Our question: at what biaxial strain in the (11-20) plane does the density of Pt2Si3Sn2C3 (P3m1) reach 8.00 g/cm³, within 0.02 g/cm³? We answer it with rVV10 calculations in the unnamed plane-wave code. The answer must come from the settings we can actually run. Those are -2.4, -1.2, 0, +1.2 and +2.4 %, and only those.

Run one, at +1.2 %, gives 7.92 g/cm³.

Physics tells us that stretching a crystal usually lowers its density. The value is too low, so we step to −1.2 %. The result is 8.12 g/cm³.

Draw a straight line through the last two runs. It reaches the target at about +0.2 %. The nearest available setting is 0 %. It gives 8.01 g/cm³.

This is within the tolerance, and the search ends. In total we made three runs.